Matching a wanted formation energy within crystals that contain tantalum

The target is a formation energy of −0.8954 eV/atom, within 0.0800 eV/atom. The candidates are 8 crystals that contain tantalum. Each is calculated in turn with PBE in CP2K 2026.2. The volumes per atom below are taken from earlier calculations, one per candidate.

| candidate | volume per atom (Å³) |
|---|---|
| ScTaGe4 (F222) | 17.373 |
| Hf2TiTaNbC5 (Imm2) | 11.506 |
| HfTaC2 (P-3m1) | 12.411 |
| K2TaNbO6 (Pm) | 13.256 |
| Zr2TaC3 (P-6m2) | 14.627 |
| TaWGe2 (P4/mmm) | 17.648 |
| TaCoNiSi2 (I-4m2) | 12.809 |
| Li2TaVO6 (P4/m) | 10.620 |

For crystals that contain tantalum, volumes per atom and formation energies mostly rise together in earlier results. So a larger volume per atom points to a higher formation energy. The choice follows this rule.

The search begins with TaCoNiSi2. It gives −0.4519 eV/atom. This is too high. So a crystal with a smaller volume per atom comes next. That is Hf2TiTaNbC5, with a volume per atom of 11.506 Å³. It gives −0.9084 eV/atom. This crystal fits. The search is complete after two runs.